**How to screen crystals of space group Cmmm for a target transverse speed of sound**

This search goes through 15 crystals of space group Cmmm to find one with a transverse speed of sound of 3.54 km/s, within 0.10 km/s. The transverse speed of sound is calculated with PET-OMAD-S in UPET, one candidate at a time. The table below collects the mean nearest-neighbour distance for all candidates, known from earlier calculations.

| candidate | mean nearest-neighbour distance (Å) |
|---|---|
| Li5Mg3 | 2.933 |
| Y2Sc4AlGaN8 | 2.153 |
| Ti2TaRu3 | 2.661 |
| VW3 | 2.646 |
| BaSrFe4P4 | 2.388 |
| Al4RuMo | 2.623 |
| TaMo | 2.742 |
| Li7Sn2 | 2.715 |
| Na3BiSe4 | 2.901 |
| TaWO4 | 1.986 |
| Zr3VC4 | 2.227 |
| Al3Ag | 2.842 |
| ScAlIn2N4 | 2.182 |
| TiVSi2 | 2.503 |
| Mg2SnPbS4 | 2.761 |

Among crystals of space group Cmmm, those with a larger mean nearest-neighbour distance have mostly shown a lower transverse speed of sound in earlier results. That rule guides the choice here.

First on the list is Ti2TaRu3, which gives a transverse speed of sound of 2.88 km/s. This is too low, so a crystal with a smaller mean nearest-neighbour distance is taken next: TiVSi2, with 2.503 Å. It gives 3.49 km/s. This is the crystal we were looking for, so the search is finished.